AlGa3InSb5 (Imm2): setting the strain normal to the plane by changing the biaxial strain in the (001) plane

At which biaxial strain in the (001) plane does the strain normal to the plane of AlGa3InSb5 (Imm2) reach -1.1 %, within 0.2 %? Calculations with PBE in VASP answer this. Only the values -2.4, -1.2, +1.2 and +2.4 % can be sampled in the calculations.

We start at +2.4 %. The result is -2.3 %. The value so far is too low. We know that a crystal that is stretched in a plane usually gets thinner across it. The next run therefore used -1.2 %. It gave 1.1 %. From a straight line through the last two points, the target lies at about +1.1 %. The run at +1.2 % gives -1.2 %. This is within the tolerance of the target. The search ends here.